# Matching a desired longitudinal speed of sound among crystals that contain zinc

Among 9 crystals that contain zinc, the search looks for one whose longitudinal speed of sound comes to 4.7 km/s, give or take 0.1 km/s, calculating candidates one by one with PBEsol+D3(BJ) in SIESTA. Earlier calculations already provide the mean nearest-neighbour distance of each candidate, listed in the table below.

| candidate | mean nearest-neighbour distance (Å) |
|---|---|
| ZnSe (zinc blende) | 2.4366 |
| ZnSnO3 (R32) | 2.0317 |
| Ca2ZnN2 (I4/mmm) | 2.0415 |
| ZnAlAsSe (R3m) | 2.4216 |
| Zn4TeSeS2 (P-42m) | 2.3918 |
| ZnTe (wurtzite) | 2.6232 |
| Zn2HgTe2Se (I-4m2) | 2.5879 |
| Zn4Te3Se (P-43m) | 2.5305 |
| MgZnGe2As4 (I-4) | 2.4528 |

Earlier results for crystals that contain zinc offer a useful guide: among them, a larger mean nearest-neighbour distance mostly goes with a lower longitudinal speed of sound. That pattern shapes the choice of which candidate to try.

First in line is Ca2ZnN2, with a calculated longitudinal speed of sound of 6.6 km/s. Being too high, the result points towards a larger mean nearest-neighbour distance, so ZnAlAsSe is tried next. Its mean nearest-neighbour distance is 2.4216 Å, and it yields 5.0 km/s. A straight line through the last two results puts the target at a mean nearest-neighbour distance of about 2.4929 Å. Of the crystals left, Zn4Te3Se comes closest with 2.5305 Å, and it gives 3.9 km/s. A linear estimate places the target at a mean nearest-neighbour distance of around 2.4513 Å, so the next candidate is MgZnGe2As4, whose mean nearest-neighbour distance is 2.4528 Å. It gives 4.8 km/s. That falls inside the tolerance, so this is the crystal the search set out to find.